The task is to find, among 10 crystals that contain aluminium, a crystal whose effective electron mass is 0.30 mₑ to within 0.01 mₑ. Each candidate is calculated in turn with PBEsol, using VASP. The following table shows the minimum direct gap for each candidate, as obtained in earlier calculations.

| candidate | minimum direct gap (eV) |
|---|---|
| ScAl2Ga3N6 (P31m) | 2.732 |
| Ga3AlN4 (Cm) | 2.393 |
| YAlGa2N4 (C2/m) | 1.918 |
| Al3In5N8 (P3m1) | 0.498 |
| BaAlGeH (P3m1) | 1.172 |
| AlGaCu2S4 (I-4) | 1.261 |
| Sc2AlInN4 (P-4m2) | 1.766 |
| MgAlInO4 (R3m) | 2.784 |
| ZnAlSbTe (R3m) | 1.073 |
| ZnAl4CdO8 (Cm) | 1.984 |

Among crystals that contain aluminium, earlier results show that the effective electron mass is mostly larger when the minimum direct gap is larger, which gives us a sensible order in which to test the candidates.

The calculation for ZnAl4CdO8, our first candidate, yields 0.34 mₑ. Too high. A crystal with a smaller minimum direct gap should bring us closer, so we try Sc2AlInN4 with 1.766 eV, which gives 0.31 mₑ. This matches the target of 0.30 mₑ, so the search stops after two runs.